At what biaxial strain in the (001) plane does the density of ZrTi3Si8 (C222) come to 4.332 g/cm³, within 0.005 g/cm³? Calculations with PET-OMAD-S in UPET answer this. The runs are restricted to 0, +0.5, +1 and +1.5 %.

A first calculation at 0 % yields 4.406 g/cm³. The result is too high, and because stretching a crystal usually lowers its density, the correction points toward +0.5 %. The run there gives 4.371 g/cm³. By a straight line through the two latest runs, the target lies at about +1.06 %, so +1 % is next, giving 4.335 g/cm³. The target of 4.332 g/cm³ is thus met within the tolerance.